Finding a target maximum zone-centre phonon frequency without LO shift among crystals that contain gallium

The task is to find which of 11 crystals that contain gallium has a maximum zone-centre phonon frequency without LO shift of 559 cm⁻¹, within 20 cm⁻¹. We calculate the maximum zone-centre phonon frequency without LO shift one candidate at a time with revPBE in SIESTA.

The following table gives the mean nearest-neighbour distance of the candidates, taken from earlier calculations.

```
candidate    structure  mean nearest-neighbour distance (Å)
GaInSb2           P3m1                               2.7824
GaBP2            P-4m2                               2.1419
Ga2O3             R-3c                               1.9731
GaIn3N4          P-43m                               2.0960
VGaC2           P6_3mc                               1.9309
GaInSbAs           R3m                               2.6953
Sc3GaN4          P-43m                               2.0753
GaAs       zinc blende                               2.5307
TaGaC2          P6_3mc                               2.0402
Y3GaN4           P-43m                               2.1634
GaBSb2            P3m1                               2.4366
```

The choice draws on earlier results for crystals that contain gallium: where the mean nearest-neighbour distance is larger, the maximum zone-centre phonon frequency without LO shift is mostly lower.

Starting with GaInSb2, we obtain 196 cm⁻¹.

The value undershoots, so we select GaBSb2, whose mean nearest-neighbour distance of 2.4366 Å is smaller. This gives 521 cm⁻¹.

The result falls short of the target. We move to a smaller mean nearest-neighbour distance and take GaBP2 (2.1419 Å), which yields 662 cm⁻¹.

Above target. Next comes Y3GaN4, with a larger mean nearest-neighbour distance (2.1634 Å), and the result is 555 cm⁻¹.

That value meets the target, which identifies this crystal and ends the search.